At what biaxial strain in the (010) plane does the strain normal to the plane of NaNO2 (Imm2) come to -0.24 %, within 0.05 %? To find out, calculations were run with PBEsol in VASP. Calculations are available only at the settings -1, -0.5, +0.5 and +1 %.

A first calculation at -1 % gives a value of 0.51 %. At this stage the value was too high. It is known that a crystal that is stretched in a plane usually gets thinner across it. The search therefore turned to -0.5 %, and the result was 0.27 %.

A straight line fitted to the previous two runs crosses the target at about +0.56 %. The next calculation uses the closest available setting, +0.5 %, and yields -0.25 %. Since this value is within the tolerance of the target value, no further runs are needed.

Each run mentioned above appears in the table below, listed in the order of its calculation.

```
strain (%)  normal strain (%)
-1                       0.51
-0.5                     0.27
0.5                     -0.25
```